Finding the share of Sc replaced by Y at which Sc2AsTe (R-3m) reaches a chosen density of states near the Fermi level

Problem: at which share of Sc replaced by Y does the density of states near the Fermi level of Sc2AsTe (R-3m) reach 0.485 states/eV per atom, within 0.005 states/eV per atom? We answer this with WC calculations in SIESTA 5.4.2. These values were computed on structures relaxed beforehand with r2SCAN. Calculations are available only at the following settings: 0, 33.3, 50, 83.3 and 100 %.

At 83.3 %, the first result is 0.404 states/eV per atom. The value is too low, but one result does not show the direction. A second run at 100 % gives 0.379 states/eV per atom.

The linear estimate from the last two runs is about 29 %. Taking the nearest setting, 33.3 %, we find 0.459 states/eV per atom. From a linear estimate based on the last two results, the target lies near 12 %. At 0 %, the closest setting, the result is 0.482 states/eV per atom. With this result inside the tolerance, the search ends after four runs.